The goal is an ionisation energy of 5.17 eV, within 0.07 eV, among 13 sheets that contain bismuth. We calculate candidates one by one with LDA in GPAW. We relax the crystal structures with PBE+D3(BJ) before these calculations.

The following table gives the band gap of the candidates, taken from earlier calculations.

| candidate | form | band gap (eV) |
|---|---|---|
| BiSbSe3 | turned 180°, Se over Se | 0.41 |
| BiClO | 2 layers | 2.45 |
| Bi2S3 | single layer | 0.98 |
| Bi4Se5S | single layer | 0.78 |
| Bi4Te4SeS | 2 layers | 0.53 |
| BiSb3Te5Se | 2 layers | 0.30 |
| MnBi2Te4 | parallel, Te over a deeper Te | 0.27 |
| Bi2Sb4Te9 | 2 layers | 0.43 |
| CaBiS2F | single layer | 0.65 |
| BiSbI6 | single layer | 2.21 |
| Bi2SbAsTe5Se | single layer | 0.48 |
| BiSbTeSe2 | parallel, Se over Te | 0.47 |
| BiAsN2F2 | 2 layers | 2.17 |

The choice of candidates follows earlier results for sheets that contain bismuth, in which those with a larger band gap mostly show a higher ionisation energy.

We start with BiSb3Te5Se, which gives 5.04 eV.

The value falls short, and Bi2Sb4Te9 (band gap 0.43 eV, which is larger) comes next, giving 4.82 eV.

The result for Bi2Sb4Te9 runs against the rule of thumb, so other factors besides the band gap play a part. We need a higher result, so we take Bi4Se5S, with a larger band gap of 0.78 eV. The calculation gives 6.12 eV.

From the last two points, a straight line gave about 0.52 eV for the band gap at the target. Bi4Te4SeS, with 0.53 eV, was nearest among those left and gave 5.17 eV.

So this crystal is the one we look for, found after four runs.